Goal: find the pressure at which the band gap of H9C14I (Pnma) is 2.22 eV, give or take 0.03 eV. The calculations are done with LDA in VASP. Before these calculations, all structures were relaxed with r2SCAN+D3(BJ). The available settings are 0, 1.5, 3 and 6 GPa, and no others can be run.

The first run, at 0 GPa, gives 2.48 eV. The first run already used the setting at one end of the range, and the result came out too high. That leaves only the settings on one side, so the next run uses 1.5 GPa, which gives 2.38 eV.

From a straight line through the last two points, the target should be at roughly 3.9 GPa. At 3 GPa, the nearest setting, we get 2.23 eV. That meets the target: at 3 GPa we get 2.23 eV, close enough to 2.22 eV. It took three runs in total.